Calculations with PBE in GPAW are made one candidate at a time, to find which of 8 bismuth-doped crystals has a substitution energy of 1.01 eV, within 0.06 eV. The table below lists the distance to the site's neighbours of each candidate, taken from earlier calculations.

| candidate | crystal structure | defect | mean distance to neighbours (Å) |
|---|---|---|---|
| Mn2As | P4/nmm | Bi-doped, cell of 24 atoms | 2.743 |
| Ge | Pm-3m | Bi-doped, cell of 32 atoms | 2.889 |
| Si2GeSnC2 | I-4m2 | Bi-doped, cell of 30 atoms | 2.300 |
| GaAs | zinc blende | Bi-doped, cell of 32 atoms | 2.691 |
| AuPtSn4 | R-3m | Bi-doped, cell of 24 atoms | 3.192 |
| SiSn | P3m1 | Bi-doped, cell of 24 atoms | 2.747 |
| Si5GeSnC5 | P3m1 | Bi-doped, cell of 48 atoms | 2.257 |
| Si4Ge | Cm | Bi-doped, cell of 30 atoms | 2.677 |

Previous results offer a hint for bismuth-doped crystals: where the distance to the site's neighbours is larger, the substitution energy is mostly lower.

Starting with Bi-doped AuPtSn4, the calculation gives 0.40 eV.

To bring the value up, a crystal with a smaller distance to the site's neighbours is chosen: Bi-doped SiSn, at 2.747 Å. It gives 0.96 eV.

This crystal fits, and the search ends here.